Target: a density of 6.167 g/cm³ for Ba2ZrTiO6 (P4/mmm), within 0.004 g/cm³. Setting: strain along [001] under uniaxial stress. Method: PBEsol in Quantum ESPRESSO. The available settings are limited to 0, +0.8, +1.6 and +2.4 %.

The search opens with a run at +1.6 %. The result is 6.141 g/cm³. +0.8 % comes next, because the value is too low and stretching a crystal usually lowers its density. This run gives 6.168 g/cm³. This is close enough to 6.167 g/cm³, and the search ends.